I was looking for one among 11 crystals that contain oxygen with a longitudinal speed of sound of 4.30 km/s, to within 0.10 km/s. Each candidate was calculated in turn in MACE using MACE-MPA-0.

Earlier calculations had given the volume per atom for every candidate, listed below.

```
candidate	volume per atom (Å³)
GeO2 (P3_221)	14.37
Ba2ZnHgO4 (P4/mmm)	19.40
Li2NbVO6 (Amm2)	13.98
ZrHf2NbO8 (P-42m)	11.25
K2La2Si3O10 (I4/mmm)	11.95
SrSc2B2O7 (R32)	16.99
LuAl2GaO6 (R3)	10.14
Sc4Ga2Ge3O15 (Cc)	12.54
Na4PtO4 (I4/m)	13.86
Mg2ZnGeO4 (P2/m)	10.87
BaSrHfTiO6 (I-4)	13.57
```

In earlier results for crystals that contain oxygen, the longitudinal speed of sound was mostly lower when the volume per atom was larger, which I used to pick the next candidate.

The first candidate was Ba2ZnHgO4, and its longitudinal speed of sound came out as 3.66 km/s.

That was too low, so I took a crystal with a smaller volume per atom next: GeO2, with a volume per atom of 14.37 Å³. It gave 4.34 km/s.

With this crystal inside the tolerance, the search was complete after two runs.